This workflow searches for the strain along [0001] under uniaxial stress that brings the density of states near the Fermi level of TiCoSi (P-62m) to 0.82 states/eV per atom (tolerance 0.01 states/eV per atom). Each run is an LDA calculation in CP2K 2026.2. These calculations start from structures that had already been relaxed with PBEsol. Only the settings -1.5, -0.75, 0, +0.75 and +1.5 % are available for runs in this workflow.

We start at 0 %, which gives 0.74 states/eV per atom. Since the value is too low and one run gives no sense of direction, −1.5 % is tried next. The result is 0.81 states/eV per atom. The result is close enough to 0.82 states/eV per atom, and the search stops here after two runs.